Using Quantum ESPRESSO and PBEsol, a series of runs was performed on AlGa3In2As6 (Cm) to locate the share of Ga replaced by B at which its lattice parameter c equals 11.618 Å within 0.030 Å. The available settings are limited to 0, 33.3, 66.7 and 100 %.

At 66.7 %, the initial calculation yields 11.240 Å.

The value is too low. To establish which way to move, a further run is made at 100 %, with the result 11.025 Å.

Fitting a straight line to the two most recent points suggests about 8 %. The closest setting that can be used is 0 %, where the result is 11.622 Å.

The result is within the tolerance, so no further runs are needed. The search required three runs in total.